For Ti4CN (I-4m2), the strain along [100] under uniaxial stress was sought at which the volume per atom equalled 13.06 Å³ to within 0.02 Å³. The volume per atom was calculated with PET-MAD-S 1.6 using UPET 0.3.1. No settings other than -2, -1, 0, +1 and +2 % could be used for the runs.

The initial setting was −1 %, for which 12.86 Å³ was obtained.

The current value was too low, and because stretching a crystal usually gives it more volume, the search turned to the side this implied. At 0 % the result was 12.94 Å³.

Since the last step had not gone far enough, the next run was made beyond it, at +2 %, yielding 13.09 Å³.

The target lay between the results at 0 % and +2 %, so the next run was made at +1 %, between the two. It gave 13.01 Å³.

The target of 13.06 Å³ lay between the results for the neighbouring settings +1 % and +2 %, but neither came within the tolerance. The closer of the two was +2 %, with 13.09 Å³. A straight-line interpolation between the two results placed the target at about +1.6 %.